Volume per atom among crystals of space group I422

Which of 8 crystals of space group I422 has a volume per atom of 19.787 Å³, within a tolerance of 0.300 Å³? To answer this, the volume per atom is computed for each candidate in turn with PBE in Quantum ESPRESSO.

The candidates and their known values of the mean atomic mass are presented in the following table.

```json
[
  {"candidate": "Zr4CoAg", "mean atomic mass (u)": 88.6},
  {"candidate": "In4NiAg", "mean atomic mass (u)": 104.3},
  {"candidate": "MnIn4Cu", "mean atomic mass (u)": 96.3},
  {"candidate": "Zr4CoAu", "mean atomic mass (u)": 103.5},
  {"candidate": "Zr4CoCu", "mean atomic mass (u)": 81.2},
  {"candidate": "HgPdPb4", "mean atomic mass (u)": 189.3},
  {"candidate": "Zr4CoHg", "mean atomic mass (u)": 104.1},
  {"candidate": "NiHgPb4", "mean atomic mass (u)": 181.3}
]
```

Earlier results for crystals of space group I422 show that those with a higher mean atomic mass mostly have a larger volume per atom, and this tendency guides the choice of candidates.

Starting with Zr4CoHg, the calculated volume per atom amounts to 20.382 Å³. The value lies above the target. The next candidate is therefore Zr4CoAu, with a lower mean atomic mass of 103.5 u, and its calculation yields 19.797 Å³. The value lies within the tolerance of the target, and the crystal sought has been identified after two runs.